To find a crystal with a maximum zone-centre phonon frequency without LO shift of 376 cm⁻¹, within 20 cm⁻¹, candidates from a set of 12 crystals of space group Cm are calculated one by one. The calculations use MACE-MPA-0 in MACE. The following table collects the bulk modulus of the candidates, as found in earlier calculations.

```
candidate       bulk modulus (GPa)
Al2GaInSe6                    20.9
ZrHf2Ti3N6                   259.4
In3AuSn                       38.1
Si3Ge3Sn2                     64.9
ScNb2AlO8                    151.2
GeSn7                         39.7
Al3In3Bi2SbAs3                41.3
Si4SnC                        70.7
Fe3Co2Ni2                    188.3
Ta7WSi2C6                    267.5
Si10GePb                      74.5
Ta3Si4Ge2C5                  132.0
```

Within crystals of space group Cm, previous results show a link between the two properties: a higher bulk modulus mostly means a higher maximum zone-centre phonon frequency without LO shift. The next candidate is chosen with this in mind.

The first candidate is ScNb2AlO8, and its maximum zone-centre phonon frequency without LO shift comes out as 871 cm⁻¹. To bring the result down, the search picks a crystal with a lower bulk modulus: Al2GaInSe6 (20.9 GPa). It gives 386 cm⁻¹. This is the crystal that was looked for, found after two runs.